### Finding the pressure that gives SiC (P6_3mc) a target mean nearest-neighbour distance

We want the mean nearest-neighbour distance of SiC (P6_3mc) to come to 1.8820 Å, give or take 0.0008 Å, and we look for the pressure that does this. Each run is a PBE calculation in VASP 6.6.1. The available settings are 0, 2, 4 and 6 GPa, and no others can be used for a run.

The starting run at 0 GPa comes out at 1.8939 Å. So far the result is too high. We know that pressure usually brings the atoms closer together, and this tells us which side to move to. The next setting is 4 GPa, and it gives 1.8825 Å. With this, we are within the tolerance of the target, and no further runs are needed.